Which of 12 crystals that contain cadmium has a formation energy of -0.5854 eV/atom, within 0.0400 eV/atom? I calculated the formation energy with PBE in VASP, one candidate at a time. Before choosing, it helps to look at the mean nearest-neighbour distance of the candidates, which earlier calculations have already supplied. The table below gathers them.

| candidate | structure | mean nearest-neighbour distance (Å) |
|---|---|---|
| ZnCdTeSe | Ima2 | 2.609 |
| CdBi2O6 | Pmn2_1 | 2.151 |
| CdRh2GePb2 | Fmm2 | 2.773 |
| MgZnCd6Hg2Te10 | Pm | 2.824 |
| Zn2Cd2HgS5 | R3m | 2.444 |
| CdPt2 | cubic Laves | 2.832 |
| MgZnCdS2O | Cmc2_1 | 2.246 |
| CdP2 | Pna2_1 | 2.315 |
| CdCo4CuO8 | F-43m | 1.947 |
| Cd4Se3S | Cm | 2.630 |
| Cd2SnSe3 | P-3m1 | 2.906 |
| Li6CdO4 | P4_2/nmc | 1.963 |

Among crystals that contain cadmium, earlier results suggest that a larger mean nearest-neighbour distance mostly goes with a higher formation energy. That gave me a way to choose.

1. The search opens with CdRh2GePb2, whose formation energy turns out to be -0.0735 eV/atom.
2. That is too high, so next comes a crystal with a smaller mean nearest-neighbour distance: Zn2Cd2HgS5, with 2.444 Å. It gives -0.5664 eV/atom.

With this, the search is over: this crystal is the one I was after.